We want the mean nearest-neighbour distance of Mg3ZnCd2Se3S3 (Cm) to equal 2.4581 Å, within 0.0006 Å. The setting we vary is the strain along [010] under uniaxial stress. Each run is a PET-MAD-S 1.6 calculation in UPET 0.3.1. Keep in mind that only a few settings are available. They are -3, -1.5, 0, +1.5 and +3 %.

Our starting point is +1.5 %. There the calculation gives 2.4644 Å.

The current value is too high. Here the physics helps, since stretching a crystal usually moves its atoms apart. The next setting is therefore -1.5 %. It gives 2.4577 Å.

This value lies within the tolerance. The search ends after two runs.

One last step is an interpolation between the runs. By that estimate, exactly 2.4581 Å lies at about -1.32 %.